## Comparing crystals of four elements against a target maximum zone-centre phonon frequency without LO shift

Calculations with PET-OMAD-S, run in UPET 0.3.1, are made one candidate at a time to find which of 15 crystals of four elements reaches a maximum zone-centre phonon frequency without LO shift of 335 cm⁻¹, within 20 cm⁻¹. The table below lists the mean atomic mass of each candidate, which is already known.

```
candidate            mean atomic mass (u)
Al2InBi2As (Cm)                       110
Ga3InAsN3 (P3m1)                       55
CsKPb2Br6 (P4/mmm)                    107
TaNbVN3 (Amm2)                         61
CdSnSbCl (Amm2)                        97
WSnH2O6 (R-3)                          40
GaIn2SbAs2 (I-4m2)                     95
PtIrSiGe (Pm)                         122
AlInSbN (P3m1)                         69
Al2In4Sb3As3 (Pmm2)                    92
ScInSnC2 (P-4m2)                       61
Ga3In3As2N4 (P3m1)                     63
Si3Ge2SnC2 (Cmm2)                      47
Ba2CuClO2 (R-3m)                       68
YAlGaN3 (P3m1)                         38
```

Earlier results indicate that, for crystals of four elements, the maximum zone-centre phonon frequency without LO shift is mostly lower where the mean atomic mass is higher. The choice of candidates follows this pattern.

First in line is CsKPb2Br6, with a calculated value of 160 cm⁻¹. To bring the value up, the search moves to a lower mean atomic mass. With 92 u, Al2In4Sb3As3 is chosen, and it gives 325 cm⁻¹. This crystal meets the target within the tolerance, which ends the search after two runs.